This search covers 16 crystals that contain boron. The goal is a minimum direct gap of 0.791 eV, within 0.100 eV. Candidates are calculated one at a time with PBEsol in the unnamed plane-wave code.

The table below lists the formation energy of each candidate from earlier calculations.

| candidate | formation energy (eV/atom) |
|---|---|
| ScAl2B2N5 (R3m) | -0.987 |
| AuBS2 (I-42d) | -0.138 |
| AlInBN3 (P3m1) | -0.425 |
| InBN2 (R-3m) | 0.752 |
| Ga5BP6 (Cm) | -0.342 |
| Sc3Al3Ga5BN12 (P31m) | -1.016 |
| Sc2In2BN5 (Cm) | -0.674 |
| Sc2InBN4 (R-3m) | -0.555 |
| AlB2N3 (Cmc2_1) | -1.131 |
| SiPbB2O6 (R-3) | -2.305 |
| ScBO3 (R-3c) | -3.088 |
| InB2N3 (C2/m) | -0.401 |
| GePbB2O6 (R-3) | -2.006 |
| Ba3B2As4 (P2_12_12_1) | -0.564 |
| YSc4BN6 (P3m1) | -1.352 |
| Ga3B2P5 (R3m) | -0.188 |

Earlier data on crystals that contain boron help here. In these, the minimum direct gap is mostly smaller where the formation energy is higher. This tells us which candidate to try.

The first calculation is for Ga5BP6. It gives 1.458 eV.

This is too high. So we pick a crystal with a higher formation energy: AuBS2, with -0.138 eV/atom. It gives 1.647 eV.

Against the rule of thumb, AuBS2 moved the result away from the target. So the formation energy does not explain everything. The search continues. We are above the target. Next is InBN2, with a higher formation energy of 0.752 eV/atom. Its result is 0.699 eV.

The result is close enough to the target. This crystal is the answer.